**Finding the biaxial strain in the (100) plane at which Na4Tl3Cd (P-4m2) reaches a target volume per atom**

Calculations with PBE in Quantum ESPRESSO are used to find the biaxial strain in the (100) plane at which the volume per atom of Na4Tl3Cd (P-4m2) equals 26.9 Å³ to within 0.1 Å³. Only the settings -3, -2, -1 and 0 % were available for the runs.

At 0 %, the first run yields 27.3 Å³. It is known that stretching a crystal usually gives it more volume. With the present value too high, the next run therefore uses -1 %, which yields 27.0 Å³. Here the tolerance is met, and the search stops after two runs in total.